Minimum direct gap of BaSe (rock salt) as a function of pressure

A series of PBEsol calculations with VASP was used to identify the pressure at which the minimum direct gap of BaSe (rock salt) comes to 1.970 eV, within 0.006 eV. Calculations are available only at the following settings: 0, 0.5, 1 and 2 GPa.

The first run, at 0 GPa, gives 2.026 eV. The first run used the extreme setting and returned a value that was too high. This left settings on a single side of it, of which 0.5 GPa was tried next. The result was 1.998 eV.

Drawing a straight line through the two most recent runs gives an estimate of about 1.00 GPa. The nearest setting available is 1 GPa, which yields 1.970 eV. This agrees with the target of 1.970 eV within the tolerance, and the search ends after three runs.